Which pressure brings the lattice parameter c of LiCuCl2 (R-3m) to 16.451 Å? We accept anything within 0.050 Å. To find out, we run r2SCAN+D3(BJ) in the unnamed code. Nothing between the listed points is computed. The available settings are 0, 3, 6, 9 and 12 GPa.

The search begins at 0 GPa, which gives 17.338 Å.
Right now we are too high. From physics, pressure usually shortens the lattice parameters. So the next run should use 6 GPa. That run gives 16.789 Å.
Draw a straight line through the last two runs. It hits the target at about 9.7 GPa. The nearest setting we can use is 9 GPa, and it gives 16.592 Å.
The last two runs define a straight line. That line reaches the target around 11.1 GPa. So we go to 12 GPa, which gives 16.421 Å.
That is close enough to the target. The search took four runs.